Solution: the strain along [11-20] under uniaxial stress needed for a given minimum direct gap of HfSe2 (CdI2 type)

The task is to find the strain along [11-20] under uniaxial stress at which HfSe2 (CdI2 type) has a minimum direct gap of 1.46 eV, to within 0.01 eV. The minimum direct gap is calculated with rev-vdW-DF2 in CP2K. Only the settings -1.5, -1, -0.5 and 0 % are available for the runs, so the answer has to be one of these.

The search begins with a run at -0.5 %, which gives 1.42 eV. The value lies below the target, but from one run we cannot tell which way to move. A run at 0 % gives 1.46 eV. This is within the tolerance of the target, so the search ends here.